Finding the strain along [100] under uniaxial stress that gives TaNbMo2 (P2/m) a target volume per atom

The question is at which strain along [100] under uniaxial stress the volume per atom of TaNbMo2 (P2/m) reaches 16.829 Å³, within 0.008 Å³. I answered it with PET-MAD-S 1.6 calculations in UPET. I can only run the calculations at 0, +1.2, +2.4 and +3.6 %, so the answer has to come from one of those settings.

At +2.4 % the first calculation gives 16.878 Å³.

At this point the value is too high. Since stretching a crystal usually gives it more volume, I moved to 0 %, which gave 16.773 Å³.

From a linear estimate on the last two runs, the target should be at about +1.3 %. I went with +1.2 %, the nearest option, and it gives 16.828 Å³.

That is within the tolerance, so I stopped there.